### Finding the isotropic strain that gives ZrSe2 (CdI2 type) a chosen shortest interatomic distance

For ZrSe2 (CdI2 type), we search for the isotropic strain that brings the shortest interatomic distance to 2.735 Å, accepting any result within 0.003 Å. All runs use PBE+D3(BJ) in the unnamed plane-wave code. Runs are available at -0.57, 0, +3.65 and +5.53 % and at no other settings.

At 0 %, the starting point, the calculation yields 2.684 Å. The value obtained so far is too low. Since stretching the lattice lengthens the bonds, the next run uses +5.53 %, which gives 2.734 Å. This is within the tolerance, so the search is complete.